Among 14 crystals that contain scandium, a crystal is sought whose density equals 2.863 g/cm³ to within 0.100 g/cm³. Candidates are calculated one after the other with PBE in VASP 6.6.1.

The following table gives the mean atomic mass of every candidate, which is known in advance.

\begin{tabular}{lrr}
\hline
candidate & structure & mean atomic mass (u) \\
\hline
Sc2SnS & P4/mmm & 60.17 \\
ScGa2N3 & Cmc2\_1 & 37.74 \\
Sc2InN3 & P-3m1 & 41.13 \\
Sc3Ta & P6/mmm & 78.95 \\
Sc3Ge & Fm-3m & 51.87 \\
ScAl3N4 & Cm & 22.74 \\
Sc2AlN2 & P6/mmm & 28.98 \\
Sc5SbSe2 & Cmcm & 63.06 \\
Sc2AsSe & P-4m2 & 60.95 \\
Li3Sc & P4/mmm & 16.44 \\
ScH5 & P-43m & 8.33 \\
ScS4 & P6/mmm & 34.64 \\
ScAl3 & Immm & 31.48 \\
ScAl5 & P4/mmm & 29.98 \\
\hline
\end{tabular}

Earlier results for crystals that contain scandium show that those with a higher mean atomic mass mostly have a higher density. This guides the choice of candidates.

A first calculation for Sc5SbSe2 yields 5.075 g/cm³. Since the value is too high, a candidate with a lower mean atomic mass follows, namely ScAl5 with 29.98 u. The calculation gives 2.859 g/cm³. The result matches the target of 2.863 g/cm³, so this is the crystal that was looked for.